The task is to find which of 10 crystals that contain aluminium has a Debye temperature of 368.0 K, within 20.0 K. For this, the Debye temperature of one candidate after another is calculated with PBEsol, using ABINIT. From earlier calculations, the volume per atom is already available for every candidate. These values are shown below.

```
candidate,structure,volume per atom (Å³)
Al6SbP5,P3m1,21.7
BaAlGa,P-6m2,28.9
AlAs,zinc blende,22.9
NbAlO4,P2/c,10.0
Al3BP4,P-43m,18.0
AlBAsN,R3m,12.3
AlGaHgS4,I-4,22.2
AlGa2P2N,I-4m2,17.0
Al2GaAs2P,Cm,21.9
Al2GaP2N,Cm,16.5
```

From earlier results it is known that, for crystals that contain aluminium, the Debye temperature is mostly lower when the volume per atom is larger. This rule, which is limited to crystals that contain aluminium, is followed here.

The first candidate is Al2GaAs2P, for which a Debye temperature of 395.8 K is obtained.

This result is too high, so a crystal with a larger volume per atom is chosen next: AlAs, whose volume per atom is 22.9 Å³. It gives 381.6 K.

With this crystal the target is reached, so no further candidates need to be calculated.